Our task is to find the strain along [001] under uniaxial stress that brings the volume per atom of LiFeP (P4/nmm) to 13.27 Å³, within 0.02 Å³. Each trial is a calculation with PET-MAD-S 1.6, run in UPET. The available settings are limited to -3, -1.5, 0, +1.5 and +3 %. Other settings cannot be computed.

The search begins at +3 %, and this run gives 13.38 Å³. Here the result is too high. Since stretching a crystal usually gives it more volume, we can tell where to look rather than guess. The next run uses +1.5 %, and it yields 13.26 Å³. This is within the tolerance of the target, so the search ends after two runs.